The aim is to find which of 11 films that contain barium has a work function of 4.403 eV, within 0.080 eV. The work function is calculated for one candidate at a time with PBEsol in VASP. Earlier calculations provide the mean nearest-neighbour distance of each candidate, as listed below.

| candidate | crystal structure | film | mean nearest-neighbour distance (Å) |
|---|---|---|---|
| CsBa3Sr(100) | – | 11 Å, Cs at the surface | 4.2324 |
| BaNi2AsP(100) | I4mm | 4.0 Å | 2.3536 |
| BaNi2As2(100) | I4/mmm | 12.2 Å | 2.5072 |
| BaPdAs(11-20) | P-6m2 | 8.6 Å | 2.7120 |
| BaAg2As2(100) | I4/mmm | 6.7 Å | 2.7319 |
| BaPd2As2(100) | I4/mmm | 4.4 Å | 2.5803 |
| BaSn(100) | Cmcm | 10.7 Å | 3.2170 |
| Ba3SrCa(100) | – | 11 Å, Ca at the surface | 4.0388 |
| BaPtSb(11-20) | P-6m2 | 11.3 Å | 2.8601 |
| BaIr2P2(101) | I4/mmm | 3.8 Å | 2.4417 |
| BaIr2B2(101) | I4/mmm | 11.1 Å | 2.2632 |

The choice was guided by earlier results for films that contain barium, among which those with a larger mean nearest-neighbour distance mostly have a smaller work function. For the first candidate, BaNi2As2(100), the result is 3.686 eV. Too low, so a crystal with a smaller mean nearest-neighbour distance is tried: BaIr2B2(101), at 2.2632 Å, which gives 4.418 eV. This crystal is therefore the one the search was looking for.